The question is which of 13 crystals that contain carbon has a volume per atom of 13.40 Å³, within 0.40 Å³. I calculate the volume per atom for one candidate at a time with PBEsol in VASP 6.6.1.

The table lists the known mean atomic mass of each candidate.

```
candidate      structure  mean atomic mass (u)
NbCrSiC             Pmm2                  46.2
HfGeSnC              R3m                  95.5
LaB3C3               R3m                  29.6
TiTa3Nb4C4          P3m1                  84.2
HfNb5CN5            P4mm                  60.4
B2CS                 R3m                  16.4
LiGaC       half-Heusler                  29.6
Sn3C               P-4m2                  92.0
CrW2CO2             Amm2                  77.3
Zr4Hf2B5C           P3m1                  65.7
Ga2CO               R-3m                  41.9
SrHfC3N6              R3                  35.1
V3AlC2          P6_3/mmc                  34.0
```

I guide the choice by a trend seen in earlier results for crystals that contain carbon: those with a higher mean atomic mass mostly have a larger volume per atom.

1. For the first candidate, LaB3C3, the result is 9.81 Å³.
2. Since the result falls short of the target, I choose NbCrSiC, with a higher mean atomic mass of 46.2 u. It yields 12.02 Å³.
3. Linear estimate from the last two results: the target at a mean atomic mass near 56.6 u. The closest remaining candidate is HfNb5CN5, with 60.4 u, and it yields 10.75 Å³.
4. The result for HfNb5CN5 went against the expected direction, so the mean atomic mass is not all that matters. I carry on with the search. Since the result falls short of the target, I choose CrW2CO2, with a higher mean atomic mass of 77.3 u. It yields 10.14 Å³.
5. The result for CrW2CO2 moved away from the target, against the rule of thumb. The mean atomic mass is clearly not all that counts. I continue the search. Since the result falls short of the target, I choose Sn3C, with a higher mean atomic mass of 92.0 u. It yields 23.67 Å³.
6. A straight line through the last two results puts the target at a mean atomic mass of about 80.8 u. Among the remaining candidates, TiTa3Nb4C4 comes nearest (84.2 u). It gives 13.59 Å³.

The result is close enough to 13.40 Å³, so this crystal is my answer.